Search over thickness of a film with (11-20) faces for a target electron affinity of ZnCdTe2 (P3m1)

At which thickness of a film with (11-20) faces does the electron affinity of ZnCdTe2 (P3m1) reach 3.773 eV, within 0.020 eV? Calculations with LDA in SIESTA are used to find it. Before these calculations, all structures were relaxed with r2SCAN. Calculations are limited to 6.6, 8.8, 11 and 13.3 Å.

At 11 Å, the result is 3.887 eV. Too high. To find the direction, a second run follows at 13.3 Å, giving 3.986 eV.

The result moved further from the target, so the setting is changed the other way, to 8.8 Å. It gives 3.770 eV. That meets the target of 3.773 eV. Search complete.